Goal: find among 10 crystals of space group C2 a crystal whose band gap is 2.98 eV, within 0.10 eV. Each candidate was calculated separately with WC in GPAW. All calculations started from structures that had been relaxed with r2SCAN.

The mean atomic mass was already known for every candidate and is listed below.

\begin{tabular}{lr}
\hline
candidate & mean atomic mass (u) \\
\hline
Ge3SnO8 & 39 \\
Si4GeSnO12 & 28 \\
Li4TiCO6 & 15 \\
SiGe2SnO8 & 35 \\
Ga5As2P3 & 59 \\
AlGa3Cd2S8 & 51 \\
AlGaCdTe2S2 & 75 \\
Si2SnO6 & 30 \\
Ge3SnS8 & 49 \\
HfTiSi2Ge2 & 71 \\
\hline
\end{tabular}

For crystals of space group C2, earlier results indicated that the band gap is mostly smaller where the mean atomic mass is higher. The choice was guided by this.

The search began with Ga5As2P3. Its band gap was 1.22 eV. The result fell short of the target, so we went to SiGe2SnO8, whose mean atomic mass of 35 u is lower. It gave 3.04 eV. It was within the tolerance, so this crystal was the one sought and the search stopped.